Finding a target Young's modulus in crystals of space group P312

The task is to find, among 12 crystals of space group P312, a crystal with a Young's modulus of 238 GPa, give or take 10 GPa. We compute the candidates one by one with PBEsol in the unnamed plane-wave code.

For each candidate, the formation energy is known from earlier calculations:

```
candidate  formation energy (eV/atom)
Ta6CN2                         -0.938
GaBiTeO6                       -1.419
SrMnTeO6                       -1.892
SrPtTeO6                       -1.498
CaBiAsO6                       -1.609
TaAl10W                        -0.170
KNaMnCl6                       -1.373
TiMoN2                         -1.179
TiAl10W                        -0.174
SrMnSO6                        -1.855
NbAl10W                        -0.194
Al10WMo                        -0.200
```

We use a trend from earlier results for crystals of space group P312: where the formation energy is higher, the Young's modulus is mostly higher. For SrMnTeO6, the first candidate, the Young's modulus is 131 GPa. The value is below the target. We move to a higher formation energy and try KNaMnCl6 (-1.373 eV/atom), which gives 12 GPa. The result for KNaMnCl6 moved away from the target, against the rule of thumb. So the formation energy is not all that counts. We continue. Since the result is too low, the next candidate has a higher formation energy: Al10WMo, at -0.200 eV/atom, giving 242 GPa. This crystal is the one we were looking for.